Calculations with SevenNet-0 in SevenNet were used to find which of 11 crystals of space group Cm that contain cobalt has a density of 5.730 g/cm³, within 0.200 g/cm³. We calculated one candidate at a time.

The following table lists the mean atomic mass, which is known for every candidate.

| candidate | mean atomic mass (u) |
|---|---|
| Co2CuRu | 71 |
| Fe2Co3Ni | 58 |
| Fe2CoPtB2 | 65 |
| AlCo | 43 |
| MgCo3O4 | 33 |
| FeCo5 | 58 |
| FeCoPd4 | 90 |
| CoNi2IrSi8 | 49 |
| CoNiRu | 73 |
| Co2SbAs | 79 |
| TaNb2Al7Co2 | 56 |

For crystals of space group Cm that contain cobalt, earlier results indicate that the density is mostly higher where the mean atomic mass is higher. The choice of candidates follows this trend.

MgCo3O4 was calculated first and gave a density of 4.476 g/cm³. The value was too low. The next candidate, AlCo, has a higher mean atomic mass of 43 u, and it gave 5.857 g/cm³. It is therefore the crystal that was looked for. The search required two runs.